**A search among crystals that contain bromine for a given density**

The search covers 11 crystals that contain bromine, with a density of 7.083 g/cm³, within 0.100 g/cm³, as the aim. One candidate at a time is calculated with PBE in VASP. Already known for each candidate is the mean atomic mass, listed as follows.

```
candidate	mean atomic mass (u)
ZrBr3 (P-31m)	83
RuBrCl4 (P-43m)	54
Rb2HgBr3 (P6/mmm)	102
ZrBiBr (Pnma)	127
ZrTeBr (P-6m2)	100
RbAgBr2 (P4/mmm)	88
CdBr3 (P4/mmm)	88
RbBr (NiAs type)	83
K3SBr (Pm-3m)	46
NaErBr4 (P4/mmm)	85
Zr2Br3Cl (Cmmm)	76
```

The choice is guided by earlier results for crystals that contain bromine, in which the density is mostly higher where the mean atomic mass is higher.

For RbBr, the first candidate, the density comes out as 3.167 g/cm³. This result is too low, so a crystal with a higher mean atomic mass is taken next: Rb2HgBr3, with a mean atomic mass of 102 u. It gives 3.317 g/cm³. The result is too low, which points to a higher mean atomic mass. The next candidate is therefore ZrBiBr, with a mean atomic mass of 127 u, and it gives 7.065 g/cm³. This crystal matches the target, and the search ends here.